## Finding a crystal with a wanted maximum gap near the Fermi level among point defects in crystals that contain selenium

I searched 11 point defects in crystals that contain selenium for a maximum gap near the Fermi level of 0.460 eV, allowing 0.030 eV. The calculations were made with PBEsol in Quantum ESPRESSO, one candidate after another.

As a starting point, here are the distances to the site's neighbours of the candidates from earlier calculations.

```
candidate	crystal structure	defect	mean distance to neighbours (Å)
CdSe	wurtzite	As-doped, cell of 36 atoms	2.5738
CdSeO3	Pnma	8.33% N	1.7542
Zn3CdTe2Se2	Pm	Cl-doped, cell of 32 atoms	2.6910
Cd2SeS	P-4m2	P-doped, +3% biaxial strain in the (001) plane, cell of 32 atoms	2.5049
Mg3ZnCd2Se6	Cm	16.7% P	2.5087
Zn2Cd2SeS3	Cm	Ga-doped, cell of 32 atoms	2.4198
RbKSe3	P1	As-doped, cell of 30 atoms	2.4081
Zn3Cd3SeS5	P3m1	Br-doped, cell of 36 atoms	2.8016
Cd3SeS2	P3m1	Te-doped, cell of 36 atoms	2.7623
NbTl3Se2S2	Fmm2	12.5% P, −2.4% biaxial strain in the (001) plane	2.3799
ZrSeS	–	P-doped, sheet, cell of 36 atoms	2.5183
```

For point defects in crystals that contain selenium, earlier results indicate that the maximum gap near the Fermi level is mostly smaller where the distance to the site's neighbours is larger. The choice of candidates followed this.

The search began with CdSeO3 with 8.33% N, which gave 2.235 eV. Since this exceeds the target, I turned to a crystal with a larger distance to the site's neighbours, namely Cl-doped Zn3CdTe2Se2 (2.6910 Å), and obtained 0.463 eV. This is the crystal I was looking for, so the search ends here.